# Search among crystals that contain manganese for a target transverse speed of sound

Among 12 crystals that contain manganese, one with a transverse speed of sound of 3.4 km/s (tolerance 0.1 km/s) is sought. Candidates are calculated one by one using PET-OMat-S in UPET.

Table of mean nearest-neighbour distances for all candidates, taken from earlier calculations:

```
candidate,mean nearest-neighbour distance (Å)
Li6MnCl8 (Fm-3m),2.5575
MnFeRh2 (Heusler),2.6259
Mn6GaSn (P-6m2),2.5391
TiVMnCo (P4mm),2.5072
MnFeCoPd (Pmmm),2.5823
MnCuTeSe (R3m),2.6676
HfMn3Fe3Si6 (P2),2.4206
La2MnCoO6 (Fm-3m),2.0815
MnFe2Ni5Pd4 (P4mm),2.5661
MnFeCo2Ni2Pt2 (P4mm),2.5161
Mn3ZnTe4 (P-43m),2.7190
Mn2ReSn (Heusler),2.6315
```

Guiding rule, from earlier results for crystals that contain manganese: the mean nearest-neighbour distance and the transverse speed of sound mostly move in opposite directions, so a larger mean nearest-neighbour distance points to a lower transverse speed of sound. Mn2ReSn is calculated first and gives 1.8 km/s. The value falls short of the target. Next is HfMn3Fe3Si6, which has a smaller mean nearest-neighbour distance (2.4206 Å). Result: 4.0 km/s. The last two results, joined by a straight line, point to a mean nearest-neighbour distance of roughly 2.4781 Å. Next: TiVMnCo (2.5072 Å), result 3.3 km/s. This crystal meets the target, and no further candidates need to be checked.